### Which of the crystals of two elements has the wanted density

The task is to find which of 14 crystals of two elements has a density of 6.5 g/cm³, to within 0.2 g/cm³. We work through the candidates one by one. The calculations use MACE-MPA-0 in MACE. Below is the known mean atomic mass for each candidate.

| candidate | structure | mean atomic mass (u) |
|---|---|---|
| CO2 | C2 | 14.67 |
| Si9C | I-4m2 | 26.48 |
| AlCo | P-3m1 | 42.96 |
| LuAl2 | cubic Laves | 76.31 |
| Si3Sn | Cmcm | 50.74 |
| Sn4As | I4/mmm | 109.95 |
| PtO2 | rutile | 75.69 |
| CrAs | NiAs type | 63.46 |
| Ru3O8 | Cmmm | 39.20 |
| RuSe2 | Pa-3 | 86.34 |
| Cd7Si | P4/mmm | 101.87 |
| Sr7Ca | Fm-3m | 81.68 |
| Ti2O3 | Pnma | 28.75 |
| Nb3Ga | Pm-3n | 87.11 |

The choice was guided by earlier results for crystals of two elements. In that group, those with a higher mean atomic mass mostly have a higher density. We start with AlCo. The result is 5.4 g/cm³. The value is too low, so the next crystal needs a higher mean atomic mass. We try Si3Sn (50.74 u) and get 3.6 g/cm³. With Si3Sn, we got further from the target. This does not fit the rule of thumb. The mean atomic mass is only part of the story. The search continues. Since the result is too low, we look for a higher mean atomic mass. RuSe2 has 86.34 u. Its result is 7.9 g/cm³. Fitting a straight line to the last two results, we expect the target at a mean atomic mass of about 74.75 u. The best match left is PtO2, with 75.69 u. This gives 11.1 g/cm³. The result for PtO2 moved away from the target. This goes against the rule of thumb. So mean atomic mass is not all that counts. We continue the search. Since the result is too high, we look for a lower mean atomic mass. CrAs has 63.46 u. Its result is 6.4 g/cm³. It meets the target within the tolerance. The search needed five runs to find this crystal.